Tuning the lattice parameter a of As (R-3m) through the share of As replaced by P

At which share of As replaced by P does As (R-3m) attain a lattice parameter a of 3.6291 Å within 0.0200 Å? I address this question with PBE+D3(BJ) in VASP. Only the settings 0, 25, 50, 75 and 100 % could be computed, so the answer has to be chosen from among them.

I start at 100 % and obtain 3.4261 Å. I began at an extreme of the setting range and obtained a value below the target. That left settings on one side only, and I continued with 75 %, which yielded 3.5302 Å. From a linear estimate based on the last two runs, I expect the target near 51 %. I run the closest available setting, 50 %, and obtain 3.6292 Å. The result agrees with 3.6291 Å within the tolerance, which concluded the search. In total I made three runs.